### Adjusting biaxial strain in the (001) plane to obtain a given mean nearest-neighbour distance for Ga2InBi3 (I-4m2)

For Ga2InBi3 (I-4m2), we seek the biaxial strain in the (001) plane that brings the mean nearest-neighbour distance to 2.856 Å, allowing a deviation of 0.002 Å. The values come from VASP calculations with PBE. Calculations are available at 0, +1, +2 and +3 % and at no other settings.

Starting at 0 % gives a value of 2.831 Å. So far the result is too low. It is known that stretching a crystal usually moves its atoms apart, and this points the search toward +2 %. The value there is 2.850 Å. Fitting a straight line to the last two runs gives an estimate of about +2.6 % for the target. With +3 % as the nearest available setting, the result is 2.859 Å. Both +2 % and +3 %, adjacent in the list of settings, give results on opposite sides of the target of 2.856 Å, and neither is close enough. The nearer is +3 %, with 2.859 Å. Interpolating linearly between them gives about +2.7 %.